This part of the data set asks which of 11 crystals that contain aluminium has a band gap of 1.892 eV, within 0.200 eV. The band gap is calculated for one candidate at a time with HSE06@PBE in GPAW. The crystal structures had been relaxed with PBEsol before these calculations were made.

Each candidate's mean atomic mass was available from the start and is listed below.

| candidate | structure | mean atomic mass (u) |
|---|---|---|
| AlInAg2Te4 | I-4 | 108.49 |
| AlGaS3 | R32 | 38.58 |
| TaAlO4 | Cmc2_1 | 45.32 |
| AlGa5In2As8 | I-4m2 | 75.29 |
| CaLiAlF6 | P312 | 20.89 |
| Al3Ga5N8 | I-4m2 | 33.85 |
| Al3Sb2As | P3m1 | 66.56 |
| AlGa5As3P3 | Cm | 57.77 |
| Al2AsPO8 | I-4 | 23.99 |
| KAl2TlF8 | Cmmm | 37.45 |
| Al3Ga3As4P2 | P3m1 | 54.31 |

Among crystals that contain aluminium, earlier results suggest that the band gap mostly falls as the mean atomic mass rises. The search uses this to choose the next candidate.

The search starts with Al3Sb2As, whose band gap turns out to be 1.064 eV.

Too low, so the next choice is AlGa5As3P3, whose mean atomic mass is lower (57.77 u). The result is 1.865 eV.

The search stops here, since this crystal is the one that was looked for.